A search among crystals that contain molybdenum for a given Fermi velocity

Goal: find, among 11 crystals that contain molybdenum, a crystal whose Fermi velocity is within 0.10 ×10⁵ m/s of 3.61 ×10⁵ m/s. The Fermi velocity of each candidate is calculated separately with LDA in Quantum ESPRESSO. The mean atomic mass of each candidate is already known and listed below.

\begin{tabular}{lr}
\hline
candidate & mean atomic mass (u) \\
\hline
NbMo3 (P4/mmm) & 95.2 \\
ScCrMo2 (P2/m) & 72.2 \\
TaMo (Cmmm) & 138.4 \\
VMoN2 (P4/mmm) & 43.7 \\
WMoSiGe (Pmm2) & 95.1 \\
ZrMoSi2 (R-3m) & 60.8 \\
TiTaWMo (Cmm2) & 127.2 \\
WMoC2 (P-3m1) & 76.0 \\
MoSiC2 (P-4m2) & 37.0 \\
NiMo3 (Cu3Au type) & 86.6 \\
TiMo (CsCl type) & 71.9 \\
\hline
\end{tabular}

Earlier results for crystals that contain molybdenum show that those with a higher mean atomic mass mostly have a higher Fermi velocity. This guides the choice of candidates. We start with ZrMoSi2: 3.38 ×10⁵ m/s. That is too low, so a crystal with a higher mean atomic mass comes next: ScCrMo2, with a mean atomic mass of 72.2 u. It gives 3.62 ×10⁵ m/s. This value matches the target of 3.61 ×10⁵ m/s within the tolerance, so the search ends with this crystal.